Which of 15 mercury-doped crystals reaches a substitution energy of 1.092 eV, within 0.100 eV? We answer by computing candidates in turn with r2SCAN in the unnamed code. Earlier calculations give the distance to the site's neighbours of each candidate, as listed below.

| candidate | crystal structure | defect | mean distance to neighbours (Å) |
|---|---|---|---|
| ZnCdSi2P4 | I-4 | Hg-doped, cell of 40 atoms | 2.54 |
| In5As3P2 | Imm2 | Hg-doped, cell of 30 atoms | 2.61 |
| Ga3InSb4 | R3m | Hg-doped, cell of 32 atoms | 2.76 |
| Al6GaP7 | Cm | Hg-doped, cell of 42 atoms | 2.52 |
| In2Pt | antifluorite | Hg-doped, cell of 24 atoms | 2.82 |
| NbAl3 | I4/mmm | Hg-doped, cell of 36 atoms | 2.86 |
| ZnMoO4 | P2/c | Hg-doped, cell of 24 atoms | 2.29 |
| CdSe | wurtzite | Hg-doped, cell of 36 atoms | 2.68 |
| Sr2InPd2 | C2/c | Hg-doped, cell of 30 atoms | 2.85 |
| Na2Be2O3 | P2_1/c | Hg-doped, cell of 28 atoms | 2.45 |
| Zn4CdTe4Se | Imm2 | Hg-doped, cell of 50 atoms | 2.76 |
| Cu3PSe4 | Pmn2_1 | Hg-doped, cell of 32 atoms | 2.68 |
| Al6InSb7 | R3m | Hg-doped, cell of 56 atoms | 2.77 |
| Ga2Se3 | Cc | Hg-doped, cell of 50 atoms | 2.66 |
| Al2In3As5 | R3m | Hg-doped, cell of 40 atoms | 2.61 |

Previous results on mercury-doped crystals indicate that the substitution energy is mostly lower where the distance to the site's neighbours is larger. The search relies on this trend. The search begins with Hg-doped Ga2Se3. Its substitution energy is 1.892 eV. The value lies above the target, so we move to a larger distance to the site's neighbours. Hg-doped Al6InSb7 has 2.77 Å and gives 0.905 eV. Since the value is below the target, we try Hg-doped Ga3InSb4, with a smaller distance to the site's neighbours of 2.76 Å. This gives 0.949 eV. The value lies below the target, so we move to a smaller distance to the site's neighbours. Hg-doped CdSe has 2.68 Å and gives 1.057 eV. This crystal is therefore the one sought, and the search ends.